The task is to find, among 15 crystals that contain sulfur, one whose maximum zone-centre phonon frequency without LO shift equals 370 cm⁻¹ within 30 cm⁻¹. Calculations with PBE in the unnamed plane-wave code are done one candidate at a time.

Below, the candidates appear with their known mean atomic mass.

```
candidate   structure  mean atomic mass (u)
K3PSe2S2         Fmm2                 46.29
ZnHg2SeS2        P3m1                101.61
BeHgS2         P4/mmm                 68.43
SnSO5            Pnma                 32.97
Na2SO4           Cmcm                 20.29
Na3SI           Pm-3m                 45.59
Mg6TeSe4S        P3m1                 51.78
CoSO4            Cmcm                 25.83
ZnS            P6_3mc                 48.72
Tl3AsSe2S          Cm                125.44
ZrHf2SnS8       I-42m                 68.62
HfPtSe2S2        Imm2                 99.27
Zn2Cd2SeS3       P3m1                 66.34
Li3PSe2S2        Fmm2                 34.23
WSO6           P4/mmm                 38.99
```

For crystals that contain sulfur, earlier results indicate that the mean atomic mass and the maximum zone-centre phonon frequency without LO shift tend to move in opposite directions. This informs which candidate to try. First, CoSO4 is calculated. Its maximum zone-centre phonon frequency without LO shift is 1135 cm⁻¹. The value is too high. A higher mean atomic mass is called for, so HfPtSe2S2 comes next (99.27 u). The result is 334 cm⁻¹. The result lies below the target. We therefore turn to a crystal with a lower mean atomic mass: ZrHf2SnS8, at 68.62 u. Its value is 382 cm⁻¹. The search is complete after three runs. This is the crystal sought.